For Mg2PN3 (Cmc2_1), the share of P replaced by As is sought at which the lattice parameter c amounts to 4.733 Å, with a tolerance of 0.004 Å. Calculations with HSE06 in the unnamed plane-wave code serve to find it. The settings open to calculation are restricted to 0, 8.33, 12.5 and 25 %.

At 25 %, the first run yields 4.788 Å. The first run was made at the outermost setting available, and the value it gave lies above the target. Only settings on one side therefore remain, and the next run is made at 12.5 %, which gives 4.745 Å. From a straight line through the two most recent results, the target is expected at about 9.0 %. At 8.33 %, the closest setting available, 4.732 Å is obtained. With this result the target of 4.733 Å is reached within the tolerance, and the search is ended.